To find which of 13 crystals that contain antimony reaches a minimum direct gap of 0.88 eV (within 0.04 eV), I calculated candidates one after the other using PBEsol in the unnamed code. For each candidate, the formation energy is known from previous calculations:

| candidate | structure | formation energy (eV/atom) |
|---|---|---|
| TaSbO5 | Pm | -2.0561 |
| AlGa3Sb2As2 | Cm | -0.2016 |
| Mg2Sb3AsO12 | Cmm2 | -1.7488 |
| Al7Sb6As | R3m | -0.1496 |
| MgSb2O6 | C2/m | -1.6220 |
| Sc2Ga2SbN5 | I-4m2 | -0.6418 |
| Ga4SbAsP2 | I-42m | -0.2734 |
| Al4SbAsP2 | I-42m | -0.3896 |
| Hf2InPt2Sb | I-42d | -0.9099 |
| AlGa2Sb3 | C222_1 | -0.1196 |
| Sr2Sb2S3O2 | C2/m | -1.5970 |
| Al5Sb3As2 | Imm2 | -0.2277 |
| PbSbS2Br | C2/m | -0.5514 |

The guide here was a trend from earlier results for crystals that contain antimony, in which a higher formation energy mostly comes with a smaller minimum direct gap.

First up was Sr2Sb2S3O2, with a result of 1.09 eV. With the result too high, Hf2InPt2Sb came next because of its higher formation energy (-0.9099 eV/atom). It gave 0.89 eV. Since this is within the tolerance, this crystal is the answer, found after two runs.